## Setting the density of Zr3HfO8 (P-4m2) by strain along [001] under uniaxial stress

At what strain along [001] under uniaxial stress does the density of Zr3HfO8 (P-4m2) reach 7.137 g/cm³, within 0.007 g/cm³? Calculations with PBE in VASP answer this. Calculations can be done for -2.4, -1.6, -0.8 and 0 % and for no other setting.

A first calculation at 0 % gives 7.001 g/cm³. So far the result is too low. We know that stretching a crystal usually lowers its density. That points to -1.6 %, which gives 7.092 g/cm³. The linear estimate from the last two runs is about -2.39 %. We take -2.4 %, the nearest available, and obtain 7.138 g/cm³. This is within the tolerance. The search ends.